Sought here is the biaxial strain in the (110) plane at which Li2S (antifluorite) attains a minimum optical phonon frequency of 277.7 cm⁻¹, within 3.0 cm⁻¹, as calculated with PET-MAD-S 1.6 in UPET 0.3.1. For this search, the permitted settings are -1.5, 0, +1.5 and +3 % and no others.

The search begins at 0 %, which gives 331.4 cm⁻¹.
One run leaves the direction open, and the value is too high. The second run, at −1.5 %, gives 335.4 cm⁻¹.
Turning the other way, to +1.5 %, yields 304.2 cm⁻¹.
A straight line through the last two runs reaches the target at about +4.0 %. The nearest available setting is +3 %, which gives 276.4 cm⁻¹.
This lies within the tolerance, and the search ends here.